The candidates are 12 crystals of three elements. The goal is a volume per atom of 33.3 Å³, within 1.0 Å³. Each candidate is calculated separately with RPBE+D3 in VASP.

The mean atomic mass of every candidate is already known and is listed below.

| candidate | mean atomic mass (u) |
|---|---|
| Mg3ZnO4 (Pm-3m) | 25.3 |
| KBH4 (F-43m) | 9.0 |
| SiGeO4 (C2) | 27.5 |
| In4SbAs3 (P-43m) | 100.7 |
| AlGaO3 (R3) | 28.9 |
| LiSnP (P4/nmm) | 52.2 |
| Si2GeC (R3m) | 35.2 |
| In2SeS (Pmn2_1) | 85.2 |
| LaGaTe3 (P3m1) | 118.3 |
| InB3As4 (P-43m) | 55.9 |
| LiMgBi (P4/nmm) | 80.1 |
| BaSnO3 (cubic perovskite) | 60.8 |

Earlier results cover crystals of three elements. They show that a higher mean atomic mass mostly comes with a larger volume per atom. The workflow uses this to pick candidates.

AlGaO3 is calculated first. It gives 9.8 Å³. The value is too low. LaGaTe3 is calculated next, because its mean atomic mass of 118.3 u is higher. The result is 36.2 Å³. The last two results define a straight line in mean atomic mass. This line meets the target near 108.5 u. In4SbAs3 is nearest to that, at 100.7 u, and gives 31.0 Å³. The search ends without a match. The results so far and the search rule place the wanted mean atomic mass between 100.7 u and 118.3 u. None of the untried candidates has a value in that range. The closest result was for In4SbAs3, with 31.0 Å³.